The aim was a mean nearest-neighbour distance of 2.41 Å for FeCoNi2 (Pmm2), within 0.01 Å, by adjusting the biaxial strain in the (001) plane. All runs were PET-OMat-S calculations in UPET. Bear in mind that the only settings available for runs are -3, -2, -1 and 0 %.

The first run, at 0 %, gave 2.48 Å. Because stretching a crystal usually moves its atoms apart, a value that is too high tells you which side of the range to search. I therefore went to -1 % and got 2.47 Å. Still short of the target, though heading the right way, so I pushed on to -2 % and got 2.44 Å. Drawing a straight line through the last two results gives about -3.0 % for the target. The closest setting I could use was -3 %, and there the result was 2.42 Å. That falls within the tolerance, so no further runs were needed.